Screening films with (100) faces that contain oxygen by ionisation energy

The task: find, among 13 films with (100) faces that contain oxygen, a crystal whose ionisation energy is 4.7 eV, within 0.1 eV. Each candidate gets its own LDA calculation in the unnamed plane-wave code. From earlier calculations, each candidate has the following mean nearest-neighbour distance:

| candidate | crystal structure | film | mean nearest-neighbour distance (Å) |
|---|---|---|---|
| CeO2(100) | I4_1/amd | 4.2 Å | 2.12 |
| YBiTeO2(100) | I4mm | 3.9 Å | 2.29 |
| SrLaCuO4(100) | I4mm | 3.8 Å | 2.07 |
| MnO2(100) | Pnma | 4.5 Å | 1.78 |
| HfO2(100) | P4_2/nmc | 8.9 Å | 2.03 |
| Sr2ZrTiO6(100) | I4/m | 8.3 Å | 2.02 |
| SiO2(100) | rutile | 8.4 Å | 1.72 |
| ZrSi3O8(100) | Cmmm | 8.9 Å | 1.76 |
| Sr2HfSnO6(100) | I4/m | 5.6 Å | 2.06 |
| Bi2SeO2(100) | I4/mmm | 7.7 Å | 2.29 |
| TiO2(100) | C2/m | 5.8 Å | 1.82 |
| SiGeN2O(100) | P2_1 | 19.1 Å | 1.68 |
| ZrTi3O8(100) | Cmmm | 9.7 Å | 1.88 |

Earlier results on films with (100) faces that contain oxygen point to a trend: where the mean nearest-neighbour distance is larger, the ionisation energy is mostly lower. This trend guides the choice.

We start with SiGeN2O(100), whose ionisation energy comes out at 7.0 eV. The value is too high. Next comes HfO2(100), whose mean nearest-neighbour distance of 2.03 Å is larger, and it gives 5.4 eV. Joining the last two results with a straight line, we expect the target near a mean nearest-neighbour distance of 2.18 Å. The nearest candidate left is CeO2(100), with 2.12 Å. It yields 5.7 eV. The result for CeO2(100) moves away from the target, against the rule of thumb, so the mean nearest-neighbour distance does not decide everything. Since the value lies above the target, we move to a larger mean nearest-neighbour distance and take YBiTeO2(100), at 2.29 Å. It yields 4.7 eV. So this is the crystal we want. The search takes four runs in total.